**Searching crystals of space group R3m for a wanted longitudinal speed of sound**

Which of 9 crystals of space group R3m has a longitudinal speed of sound of 5.5 km/s, within 0.1 km/s? We calculate the longitudinal speed of sound with PBEsol in the unnamed plane-wave code, one candidate at a time. The table lists the mean nearest-neighbour distance for each candidate. These values come from earlier calculations.

```json
[
  {"candidate": "Al3In2AsP4", "mean nearest-neighbour distance (Å)": 2.4036},
  {"candidate": "Mg2Zn5Te6S", "mean nearest-neighbour distance (Å)": 2.5920},
  {"candidate": "Zn2TeSe", "mean nearest-neighbour distance (Å)": 2.4874},
  {"candidate": "TaSiC2", "mean nearest-neighbour distance (Å)": 1.9553},
  {"candidate": "Zn3BeSeS3", "mean nearest-neighbour distance (Å)": 2.2158},
  {"candidate": "CuAgSn", "mean nearest-neighbour distance (Å)": 2.6648},
  {"candidate": "Ga4BSb2As3", "mean nearest-neighbour distance (Å)": 2.4059},
  {"candidate": "CdSnSeS", "mean nearest-neighbour distance (Å)": 2.7945},
  {"candidate": "HfTiC", "mean nearest-neighbour distance (Å)": 2.1564}
]
```

In crystals of space group R3m, mean nearest-neighbour distance and longitudinal speed of sound mostly move in opposite directions: a larger mean nearest-neighbour distance goes with a lower longitudinal speed of sound. Earlier results show this, and we use it here. The first candidate is Ga4BSb2As3. Its longitudinal speed of sound comes out at 4.7 km/s. The result is below the target. Next: a crystal with a smaller mean nearest-neighbour distance, namely Zn3BeSeS3 (2.2158 Å). Result: 5.5 km/s. That matches the target. The search stops here.